A crystal with the target electronic permittivity among crystals that contain lanthanum

The aim of this search is an electronic permittivity of 6.72 within 0.10 among 10 crystals that contain lanthanum. The electronic permittivity of each candidate was calculated individually with PBEsol in the unnamed code. Each candidate's band gap was already available from earlier calculations. I list them here.

```
candidate         band gap (eV)
La2MgSiO6 (R-3)            4.00
La4TeSO4 (Cmmm)            2.33
LaCuO2 (R-3m)              2.38
LaYAl2O6 (R32)             4.51
LaY3O6 (Cm)                4.00
La2HS2F (P-6m2)            1.79
LaCS (C2/m)                1.34
LaBr3 (P6_3/m)             3.14
LaInO3 (R-3c)              2.96
La2HSe2F (P-6m2)           1.63
```

Among crystals that contain lanthanum, a larger band gap has mostly gone with a lower electronic permittivity in earlier results, and I chose candidates accordingly. The electronic permittivity of LaYAl2O6, the first candidate, is 4.53. The value is below the target. Moving to a smaller band gap, I calculated LaCuO2, whose band gap is 2.38 eV, and found 4.96. Because this is too low, I picked La2HSe2F next, with a smaller band gap (1.63 eV). The calculation yields 7.42. A straight line through the last two results puts the target at a band gap of about 1.84 eV. Of the remaining candidates, La2HS2F comes nearest (1.79 eV), and it gives 6.75. This crystal is therefore the one I was looking for.